Among 8 crystals that contain oxygen, the workflow seeks one with a maximum atomic spin moment within 0.070 μB of 1.307 μB, calculating the maximum atomic spin moment with LDA in Quantum ESPRESSO 7.5 for one candidate at a time. All calculations use structures relaxed earlier with PBEsol. Earlier calculations give the density of states near the Fermi level of each candidate:

```
candidate	DOS within 0.2 eV of the Fermi level (states/eV per atom)
Ba2TaFeO6 (P4/mmm)	0.24
Ba2VSbO6 (Fm-3m)	0.60
TaFePb2O6 (P4/mmm)	0.31
NbVO4 (I-4m2)	0.61
BaZrFe2O6 (P4/mmm)	0.53
MnO2 (Pnnm)	0.33
La2AlRuO6 (Fm-3m)	0.42
MnSbO3 (P6_3/mmc)	0.19
```

For crystals that contain oxygen, the maximum atomic spin moment is mostly smaller where the density of states near the Fermi level is higher, according to earlier results. The next candidate is chosen on this basis.

TaFePb2O6 comes first and gives 2.847 μB. Next, with a higher density of states near the Fermi level: BaZrFe2O6 (0.53 states/eV per atom), giving 1.900 μB. This is too high, so the next candidate has a higher density of states near the Fermi level: NbVO4, with 0.61 states/eV per atom. It gives 1.308 μB. The crystal therefore meets the target 1.307 μB, which completes the search.